At which pressure does Al4Sb2PN (R3m) reach a lattice parameter c of 39.06 Å, within 0.01 Å? We determine this by r2SCAN calculations with the unnamed code. The runs can only be carried out at the following settings: 0, 0.5, 1 and 2 GPa.

We start at 0 GPa and obtain 39.28 Å. Known from physics: pressure usually shortens the lattice parameters. With the current value too high, the search moves to 0.5 GPa and obtains 39.22 Å. From a linear estimate through the two most recent runs, the target should lie at about 1.83 GPa. The next run is at 2 GPa, the nearest available setting, and gives 39.06 Å. With this, the target of 39.06 Å is met within the tolerance, and the search stops.